One of 14 crystals that contain iodine is to be found whose minimum direct gap is 2.684 eV, to within 0.200 eV. HSEsol calculations in VASP treat one candidate at a time. Before these calculations, each structure was relaxed with PBEsol. Known beforehand is the mean atomic mass of every candidate:

```
candidate  structure  mean atomic mass (u)
GaCuI4           I-4                 106.8
CsGeI3           R3m                 117.2
AgI         wurtzite                 117.4
Li3ICl2       I4/mmm                  36.4
KNaI2           R-3m                  79.0
NaAsPI          P4mm                  63.9
KBi4IO6       P6/mmm                  91.5
ScSnSe2I       I-4m2                  89.7
NaI        rock salt                  74.9
BaIF          P4/nmm                  94.4
KIO3             R3m                  42.8
RbGeI3           R3m                 107.8
ScPbSe2I       I-4m2                 107.4
Tl2IBr        P4/mmm                 153.9
```

The choice uses a trend from earlier results for crystals that contain iodine: where the mean atomic mass is higher, the minimum direct gap is mostly smaller. First candidate: BaIF, with 4.790 eV. The value exceeds the target, so the choice moves to a higher mean atomic mass. AgI (117.4 u) gives 2.377 eV. Drawing a straight line through the last two results gives a mean atomic mass of about 114.5 u. The closest remaining crystal is CsGeI3, at 117.2 u, with 0.652 eV. Against the rule of thumb, the result for CsGeI3 lies further from the target. Mean atomic mass alone does not decide the outcome, and the search goes on. To raise the result, the next crystal has a lower mean atomic mass: GaCuI4, 106.8 u, giving 2.860 eV. This is the crystal sought, and the search stops here after four runs.